### Which share of W replaced by Mo gives WO3 (P4/ncc) the wanted lattice parameter a

Question: which share of W replaced by Mo brings the lattice parameter a of WO3 (P4/ncc) to 5.389 Å, within 0.007 Å? Method: MACE-MPA-0 in MACE. The choice of setting is limited to 0, 25, 50, 75 and 100 %.

The first run, at 75 %, gives 5.339 Å. This is too low. One run does not show which way to go, so a second run is made at 100 %. It gives 5.309 Å. By a straight line through the last two results, the target lies at about 33 %. 25 % is the nearest setting that can be used. It gives 5.403 Å. The target lies between the results at 25 % and 75 %. The next run is at 50 %, between the two. It gives 5.369 Å. The results for 25 % and 50 % lie on either side of 5.389 Å. These two settings are neighbours, so nothing lies between them. Neither is close enough. 25 % comes closest, with 5.403 Å. Interpolating in a straight line gives about 35 %.

Runs, in the order performed:

| share replaced (%) | a (Å) |
|---|---|
| 75 | 5.339 |
| 100 | 5.309 |
| 25 | 5.403 |
| 50 | 5.369 |